Crystals of three elements: search for a given effective electron mass

We searched 15 crystals of three elements for one with an effective electron mass of 1.22 mₑ (within 0.03 mₑ). Candidates were calculated one after another with RPBE in VASP.

The band gap of each candidate was already known from earlier calculations and is listed below.

```json
[
  {"candidate": "Ge2SnO6 (C222)", "band gap (eV)": 2.35},
  {"candidate": "YTlS2 (R-3m)", "band gap (eV)": 1.64},
  {"candidate": "LiNbO3 (R3c)", "band gap (eV)": 3.38},
  {"candidate": "YAgS2 (R-3m)", "band gap (eV)": 2.18},
  {"candidate": "Mg3CdO4 (P-43m)", "band gap (eV)": 2.04},
  {"candidate": "WSnO5 (Pmc2_1)", "band gap (eV)": 0.80},
  {"candidate": "AlBP2 (P3m1)", "band gap (eV)": 0.59},
  {"candidate": "Si2PbN4 (I-42d)", "band gap (eV)": 0.63},
  {"candidate": "Al4As3P (Pmm2)", "band gap (eV)": 1.46},
  {"candidate": "B2PN (P3m1)", "band gap (eV)": 0.59},
  {"candidate": "Al5InAs6 (P31m)", "band gap (eV)": 1.31},
  {"candidate": "SnC2O6 (C222)", "band gap (eV)": 2.04},
  {"candidate": "Sc5InN6 (P2/m)", "band gap (eV)": 0.61},
  {"candidate": "Sc3In2N5 (I4/mmm)", "band gap (eV)": 0.47},
  {"candidate": "NaYS2 (R-3m)", "band gap (eV)": 2.47}
]
```

For crystals of three elements, earlier results indicated that the effective electron mass is mostly larger where the band gap is larger. The choice was guided by this.

We started with YTlS2, which gave 1.07 mₑ. The result fell short of the target, so we went to Mg3CdO4, whose band gap of 2.04 eV is larger. It gave 0.29 mₑ. Mg3CdO4 did not follow the rule of thumb: its result lay further from the target. The band gap was not all that mattered, so we kept going. Since the result was too low, we chose LiNbO3, with a larger band gap (3.38 eV). Its result was 1.22 mₑ. It was within the tolerance, so this crystal was the one sought and the search stopped.